## Finding a crystal with a given surface energy among films with (110) faces

Goal: among 11 films with (110) faces, a crystal with a surface energy of 0.816 J/m² (within 0.030 J/m²). Each candidate was run singly with r2SCAN in GPAW. Values of mean nearest-neighbour distance from earlier calculations, one per candidate:

| candidate | crystal structure | film | mean nearest-neighbour distance (Å) |
|---|---|---|---|
| NaI(110) | rock salt | 11.3 Å | 3.1540 |
| AlAs(110) | zinc blende | 10.1 Å | 2.4394 |
| CuBr(110) | zinc blende | 8.1 Å | 2.3892 |
| Li(110) | bcc | 12.1 Å | 2.9491 |
| GaFe(110) | CsCl type | 10.2 Å | 2.5512 |
| CdAg(110) | CsCl type | 4.7 Å | 2.8951 |
| AlP(110) | zinc blende | 3.9 Å | 2.2828 |
| SrCaTe2(110) | P4/mmm | 19.4 Å | 3.2343 |
| RbBr(110) | rock salt | 14.9 Å | 3.4021 |
| SrTe(110) | rock salt | 11.9 Å | 3.2848 |
| FeSi(110) | CsCl type | 17.4 Å | 2.3409 |

Earlier results for films with (110) faces showed that those with a larger mean nearest-neighbour distance mostly had a lower surface energy. This guided the choice of candidates.

Started with GaFe(110), which gave 0.767 J/m². To bring the value up toward the target, a smaller mean nearest-neighbour distance was tried: CuBr(110), at 2.3892 Å, which gave 0.097 J/m². The result for CuBr(110) moved away from the target, against the rule of thumb, so the mean nearest-neighbour distance was not all that counted. The search went on. Since the value was too low, the next candidate needed a smaller mean nearest-neighbour distance. AlP(110), at 2.2828 Å, was run and gave 0.820 J/m². Its result lay within the tolerance, so this was the crystal looked for. The search ended after three runs.